At which strain along [0001] under uniaxial stress does the minimum direct gap of Si5SnC6 (R3) reach 3.028 eV, within 0.020 eV? We answer this with r2SCAN+rVV10 calculations in VASP. The geometries rest on r2SCAN, with which we relax each crystal before the calculations reported here. The setting must come from the list -3, -2, -1 and 0 %, as these are the only values at which a run is possible.

At 0 %, the starting point, the calculation yields 2.980 eV.
The search begins at one end of the available settings. The result lies below the target, which points the search inward. The run with -2 % follows and gives 3.161 eV.
The last two runs, joined by a straight line, point to roughly -0.5 %. We choose -1 %, the nearest available setting, and find 3.067 eV.
The target 3.028 eV falls between the results for -1 % and 0 %, which neighbour each other among the settings. Since neither result lies within the tolerance, the search ends with -1 % as the closest setting, at 3.067 eV. A straight line between the two results reaches the target near -0.6 %.